Search over strain along [001] under uniaxial stress for a set mean nearest-neighbour distance in TaW2 (Fmmm)

This entry looks for the strain along [001] under uniaxial stress at which TaW2 (Fmmm) has a mean nearest-neighbour distance of 2.7342 Å, within 0.0020 Å. The runs use PBEsol in VASP 6.6.1. Runs are available only at -2.4, -1.2, 0, +1.2 and +2.4 %.

The first run, at 0 %, gives 2.7266 Å. So far the result is too low. Since stretching a crystal usually moves its atoms apart, the search moves to +2.4 %. The value there is 2.7417 Å. A linear estimate from the last two runs puts the target near +1.2 %. The run is made at +1.2 %, the closest available setting. The result is 2.7339 Å. This lies close enough to the target of 2.7342 Å. The search stops after three runs.